## Picking a crystal by its band gap from crystals that contain oxygen

One of 9 crystals that contain oxygen is wanted whose band gap is 1.7 eV within 0.2 eV. The band gap comes from mBJ runs in VASP 6.6.1, one crystal per run. The calculations use structures relaxed previously with PBEsol.

The candidates and their known mean atomic mass:

```
candidate	structure	mean atomic mass (u)
Ca2Mg2OF6	Pmmn	23.5
KCu6AgO4	R-3m	49.4
Rb3TaO8	I-42m	47.1
ZnCdO2	R3m	52.4
Mg3ZnO4	P3m1	25.3
SrTaPbBiO6	Cm	78.1
Si2GeSnO8	I-4m2	31.3
YNbSi2O8	I-4	30.5
Li2SnO2	P-3m1	32.9
```

Among crystals that contain oxygen, a higher mean atomic mass has mostly gone with a smaller band gap in earlier results, and the search uses this.

1. First run: YNbSi2O8, giving 3.5 eV.
2. Too high, so next comes a crystal with a higher mean atomic mass: Rb3TaO8, at 47.1 u. It gives 5.4 eV.
3. Rb3TaO8 breaks the rule of thumb: its result lies further from the target, so more than the mean atomic mass plays a part. Since that is too high, ZnCdO2, with a higher mean atomic mass of 52.4 u, is next. Result: 1.7 eV.

This crystal is the one sought, and the search ends here.